Finding the share of Ge replaced by Ga that gives TiWGe2 (Pmm2) a chosen lattice parameter c

Using r2SCAN in VASP, we look for the share of Ge replaced by Ga at which TiWGe2 (Pmm2) has a lattice parameter c of 4.905 Å, give or take 0.003 Å. Calculations are available only at the following settings: 0, 6.25, 12.5 and 25 %.

The first run, at 25 %, gives 4.856 Å. The first run used the setting at one end of the available range, and its result was too low. That leaves only the settings on one side, so the workflow moves on to 6.25 %, which gives 4.903 Å. That is close enough to 4.905 Å to fall within the tolerance, and the search stops after two runs.